### Pressure needed to reach a target lattice parameter a in CsLuTi2O6 (Amm2)

The task is to find the pressure at which CsLuTi2O6 (Amm2) has a lattice parameter a of 7.632 Å, to within 0.002 Å. The calculations use PBEsol in VASP. Calculations are available only at the following settings: 0, 1.5, 3, 4.5 and 6 GPa.

A first calculation at 0 GPa yields 7.652 Å. The value so far is too high. Since pressure usually shortens the lattice parameters, the next setting to try is 3 GPa, which gives 7.633 Å. This is within the tolerance, so the search ends here.